### Crystals that contain sulfur: a search by band gap

Which of these 12 crystals that contain sulfur has a band gap of 2.2 eV, within 0.1 eV? We calculate the band gap for one candidate at a time, using HLE17 in VASP 6.6.1. Keep in mind that the structures were first relaxed with HSE06, and only then were the values calculated with another method.

Here is the mean atomic mass of each candidate, which is already known:

| candidate | structure | mean atomic mass (u) |
|---|---|---|
| Zn3Cd2Se4S | R3m | 77 |
| CdCu2SiS4 | Pmn2_1 | 49 |
| AlCu2BS4 | I-4 | 37 |
| GeS2 | I-42d | 46 |
| Zn3Be2Se4S | R3m | 56 |
| ScInAg2S4 | I-4 | 63 |
| PtS | P4_2/m | 114 |
| Pt2SeS | P4_2 | 125 |
| MnCu2SiS4 | Pmn2_1 | 42 |
| Al2Au2SeS3 | C2 | 78 |
| CdCu2GeS4 | I-42m | 55 |
| Cu2ZnSnS4 | I-4 | 55 |

Earlier results for crystals that contain sulfur show that those with a higher mean atomic mass mostly have a smaller band gap. We use this to guide our choice.

We start with AlCu2BS4. Its band gap comes out as 3.1 eV.

To bring the value down, we go to a crystal with a higher mean atomic mass: ScInAg2S4, at 63 u. This gives 2.2 eV.

This is the one we were after, with the target of 2.2 eV met, and the search ends after two runs.